For SiGe (R-3m), we want a volume per atom of 21.042 Å³ (within 0.040 Å³) and ask which biaxial strain in the (0001) plane gives it. Calculations with Tersoff in LAMMPS were used to find out. Our choice was restricted to the settings we could actually run, which were -0.75, 0, +0.75 and +1.5 %.

At +0.75 %, the result is 21.517 Å³.

Our current value is too high. From physics we expect that stretching a crystal usually gives it more volume. Following that, we chose -0.75 %, and it gave 21.027 Å³.

That is within the tolerance, so the search stops here.

Between the runs we made, exactly 21.042 Å³ should be reached near -0.704 %.